This search seeks the pressure for which the lattice parameter c of Rb2CuSbCl6 (P-3m1) equals 5.912 Å within 0.020 Å. All runs are PBEsol calculations in Quantum ESPRESSO 7.5. Only the settings 0, 1.5, 3, 4.5 and 6 GPa are available for calculation.

The search starts at 0 GPa, which gives 6.062 Å. The last result was too high. The relevant physical fact is that pressure usually shortens the lattice parameters. Accordingly, 3 GPa was chosen next. This run gave 5.819 Å. From a straight line through the last two results, the target lies at about 1.9 GPa. The next run is at 1.5 GPa and gives 5.920 Å. This result matches the target of 5.912 Å within the tolerance. The search ends here, after three runs.